The mean nearest-neighbour distance of Si2GeSn3N8 (Pm) depends on the pressure. The setting at which it reaches 1.827 Å, within 0.001 Å, is located here by calculations with PET-MAD-S 1.6 in UPET. It should be understood that results can be obtained solely at 0, 2, 4 and 6 GPa.

Starting at 2 GPa, one obtains 1.837 Å. The next run uses 4 GPa and gives 1.832 Å. This setting was chosen because the value so far was too high, and pressure usually brings the atoms closer together. According to a straight line through the last two points, the target lies at about 6.0 GPa. Of the available settings, 6 GPa is nearest. It yields 1.827 Å. This value lies within the tolerance, so no further runs are needed.